### Finding the biaxial strain in the (100) plane that gives BiI (C2/m) a target volume per atom

Which biaxial strain in the (100) plane gives BiI (C2/m) a volume per atom of 40.47 Å³, within 0.04 Å³? We address this with rev-vdW-DF2 calculations in VASP 6.6.1. Calculations are available only at -0.5, 0, +0.5 and +1 %.

The initial setting is -0.5 %. It yields 40.26 Å³. The result to date is too low. The next step follows from the fact that stretching a crystal usually gives it more volume. Setting +0.5 % gives 40.72 Å³. A straight line through the last two runs reaches the target near -0.04 %. The nearest available setting is 0 %. It gives 40.49 Å³. It matches 40.47 Å³ within the tolerance. The search ends after three runs.